## Which of the crystals that contain bromine has the wanted band gap

Below, 14 crystals that contain bromine are examined one at a time until one has a band gap within 0.200 eV of 2.654 eV. Each band gap is calculated with r2SCAN in GPAW.

Earlier calculations provide the formation energy for all candidates. They are collected here.

| candidate | structure | formation energy (eV/atom) |
|---|---|---|
| Na3ScBr4F2 | I4/mmm | -2.36 |
| Cs3MgBr5 | I4/mcm | -2.07 |
| NaLi3Br4 | Pm-3m | -1.83 |
| Na2PdI2Br4 | I4/mmm | -0.94 |
| Rb2IBr | P4/mmm | -1.96 |
| Cs2SnPbBr4Cl2 | I4/mmm | -1.59 |
| Ca4IBr7 | Cm | -2.37 |
| CsAg2Br3 | Cmcm | -1.08 |
| Ca4CBr4 | I4/mmm | -1.55 |
| Cs3SbBr6 | Fm-3m | -1.60 |
| Cs2Tl2Br3Cl3 | Fmm2 | -1.49 |
| Cs2PbPBr | Cmmm | -0.75 |
| BiSeBr | Pnma | -0.69 |
| NaAgBrCl | R3m | -1.28 |

Among crystals that contain bromine, a higher formation energy has mostly gone with a smaller band gap in earlier results. We use this to pick the next candidate.

First we calculate NaAgBrCl, which gives 2.863 eV. The value is too high, which points to a higher formation energy. The next choice, Na2PdI2Br4 at -0.94 eV/atom, yields 0.316 eV. A straight line through the two latest results meets the target at a formation energy of about -1.25 eV/atom, so the next candidate is CsAg2Br3, at -1.08 eV/atom. It yields 2.612 eV. So this is the crystal that was looked for, and no further candidates need to be checked.